This brief seeks the biaxial strain in its plane that brings the film height of Hf4TiSe10 (single layer) to 3.15 Å within 0.01 Å, using PET-OMAD-S in UPET 0.3.1. Calculations are restricted to -1, 0, +1 and +2 %, with no values in between.

Starting at 0 % gives 3.22 Å. As the value is too high and the direction is not yet known, the next run is at −1 %. It yields 3.26 Å. Drawing a straight line through the last two results gives about +1.8 %, so the next run is at +2 %, the nearest setting. It gives 3.15 Å. The result is close enough to the target, and no further runs are needed.